# Screening crystals of the NiAs type for a target density of states near the Fermi level

Goal: find one of 14 crystals of the NiAs type with a density of states near the Fermi level of 0.608 states/eV per atom, within 0.020 states/eV per atom. Candidates are calculated one by one with r2SCAN+rVV10 in VASP 6.6.1. Structure relaxation was done with PBEsol prior to the calculations listed here. Each candidate's mean atomic mass is already known. It is listed below.

| candidate | mean atomic mass (u) |
|---|---|
| MoP | 63 |
| WN | 99 |
| NiTe | 93 |
| NiSb | 90 |
| SiC | 20 |
| PdTe | 117 |
| NiBi | 134 |
| MnS | 43 |
| NiAs | 67 |
| ScTe | 86 |
| CrSb | 87 |
| FePd | 81 |
| ZrN | 53 |
| RhTe | 115 |

In earlier results for crystals of the NiAs type, the mean atomic mass and the density of states near the Fermi level mostly rise together. A higher mean atomic mass points to a higher density of states near the Fermi level. This guides the search.

We start with NiSb. It gives 0.448 states/eV per atom. This is too low. So a crystal with a higher mean atomic mass is next: RhTe, with 115 u. It gives 0.565 states/eV per atom. By a straight line through the last two points, the target lies at a mean atomic mass near 124 u. We pick PdTe, with 117 u. It gives 0.483 states/eV per atom. The result for PdTe moved away from the target, against the rule of thumb. So mean atomic mass is not all that counts. The search goes on. Since the value is too low, NiBi is tried next for its higher mean atomic mass of 134 u. It gives 0.612 states/eV per atom. This crystal is the match. The search took four runs.